Target: a substitution energy of 3.938 eV, within 0.200 eV. Candidates: 11 nitrogen-doped crystals. I calculate them one by one with SevenNet-l3i5, in SevenNet.

Earlier calculations give the change in volume per atom of each candidate:

| candidate | crystal structure | defect | change in volume (%) |
|---|---|---|---|
| Ba2Nb5O9 | P4/mmm | N-doped, cell of 32 atoms | 0.04 |
| ScAlO3 | R32 | N-doped, cell of 40 atoms | 0.47 |
| Zr2InC | P6_3/mmc | N-doped, cell of 32 atoms | -0.85 |
| ZnO | P4_2/mnm | N-doped, cell of 32 atoms | -0.08 |
| BaSrTi2O6 | I4mm | N-doped, cell of 40 atoms | -0.29 |
| ZrO2 | P4_2/mnm | N-doped, cell of 24 atoms | 0.65 |
| SiC | zinc blende | N-doped, cell of 32 atoms | -0.50 |
| CdO | rock salt | N-doped, cell of 32 atoms | 0.21 |
| SrCaIr3O8 | R3m | N-doped, cell of 26 atoms | -0.10 |
| LiTiO2 | P4/mmm | N-doped, cell of 32 atoms | 0.23 |
| Ba3Ti2TaO9 | P-3m1 | N-doped, cell of 30 atoms | 0.11 |

Among nitrogen-doped crystals, a larger change in volume per atom has mostly gone with a higher substitution energy in earlier results. This guides my choice.

1. The first calculation, for N-doped Ba2Nb5O9, gives 2.613 eV.
2. Too low a result was obtained, and the next candidate, N-doped CdO, was picked for its larger change in volume per atom of 0.21 %. Its result is 4.006 eV.

This is the crystal I was looking for.